Which of these 15 crystals that contain aluminium has a band gap of 1.1 eV, to within 0.2 eV? We find out by calculating candidates one after another with revPBE in ABINIT. All structures used here come from an earlier relaxation with PBEsol. Here is the known mean atomic mass for every candidate.

<table>
<tr><th>candidate</th><th>mean atomic mass (u)</th></tr>
<tr><td>TiNbAlC (P6_3mc)</td><td>44.9</td></tr>
<tr><td>MgAlGaO4 (Imma)</td><td>26.4</td></tr>
<tr><td>Al2GaInN4 (P3m1)</td><td>36.8</td></tr>
<tr><td>YAl2N3 (P3m1)</td><td>30.8</td></tr>
<tr><td>Al2SiO5 (Cmcm)</td><td>20.3</td></tr>
<tr><td>AlGaInN3 (P3m1)</td><td>42.3</td></tr>
<tr><td>AlW2 (Fmmm)</td><td>131.6</td></tr>
<tr><td>AlInO2 (R-3m)</td><td>43.4</td></tr>
<tr><td>Al2S3 (R-3c)</td><td>30.0</td></tr>
<tr><td>Al2CdS4 (spinel)</td><td>42.1</td></tr>
<tr><td>GaAlN2 (P3m1)</td><td>31.2</td></tr>
<tr><td>TiNbAlC (P-3m1)</td><td>44.9</td></tr>
<tr><td>Al3W (I4/mmm)</td><td>66.2</td></tr>
<tr><td>AlGaInP3 (P3m1)</td><td>50.7</td></tr>
<tr><td>Al3Cu (R-3m)</td><td>36.1</td></tr>
</table>

Earlier work on crystals that contain aluminium gives a useful rule of thumb: higher mean atomic mass, mostly smaller band gap. That is what steers the next pick.

1. Our first run is on Al2GaInN4, which gives 1.4 eV.
2. Above target, so on to Al2CdS4, where the mean atomic mass is higher (42.1 u). It gives 2.7 eV.
3. The result for Al2CdS4 goes the opposite way from what the rule of thumb suggests. Clearly more than mean atomic mass is at play here. We keep going. Since the value is too high, we try Al3W, which has a higher mean atomic mass of 66.2 u. Result: 0.0 eV.
4. The straight line through the two most recent results hits the target at about 56.4 u in mean atomic mass. Nearest remaining is AlGaInP3, at 50.7 u, giving 1.2 eV.

That matches the target of 1.1 eV, and the search ends with this crystal.